Finding the biaxial strain in the (001) plane that gives Ta3VO10 (Amm2) a set band gap

The task: find the biaxial strain in the (001) plane that gives Ta3VO10 (Amm2) a band gap of 2.288 eV, within 0.005 eV. We calculate with r2SCAN in VASP. Our data set gives results at -1.6, -0.8, 0, +0.8 and +1.6 % only.

The first run, at 0 %, gives 2.324 eV.

The value is too high. One run does not show which way to go, so we try +0.8 %. It gives 2.288 eV. That is close enough to 2.288 eV, and we stop here after two runs.